Which pressure brings the volume per atom of TiNbGe2 (Cmmm) to 15.819 Å³, give or take 0.050 Å³? Runs with PBE in VASP settle it. The available runs cover 0, 2.5, 5, 7.5 and 10 GPa and nothing in between.

Starting from 0 GPa, the calculation gives 16.645 Å³. So far the result is too high, and pressure lowers the volume per atom. That points the search toward 5 GPa, where the value becomes 16.052 Å³. A straight line through the last two runs reaches the target at about 7.0 GPa. The nearest available setting is 7.5 GPa, which gives 15.793 Å³. With the target reached within the tolerance, no further runs are needed. In total the search took three runs.

Here are all the runs from this search, in the order they were carried out.

```
pressure (GPa)  volume per atom (Å³)
0                             16.645
5                             16.052
7.5                           15.793
```